Which share of As replaced by Sb gives AlAs (NiAs type) the lattice parameter c I wanted

The question is at which share of As replaced by Sb the lattice parameter c of AlAs (NiAs type) reaches 5.9034 Å, within 0.0200 Å. I answered it with r2SCAN calculations in VASP 6.6.1. Runs are only possible at 0, 33.3, 66.7, 83.3 and 100 %, so I'll stick to those.

At 100 % the first calculation gives 6.2989 Å. With the first run placed at one end of the range of settings and its result too high, all remaining candidates lie on a single side. Among them, 66.7 % comes next, and it gives 6.1832 Å. That step went the right way but not far enough, so I went further, to 33.3 %. It gives 6.0592 Å. The change was in the right direction, just too small, so the next run was at 0 %, which gives 5.9120 Å. That meets the target within the tolerance, after four runs.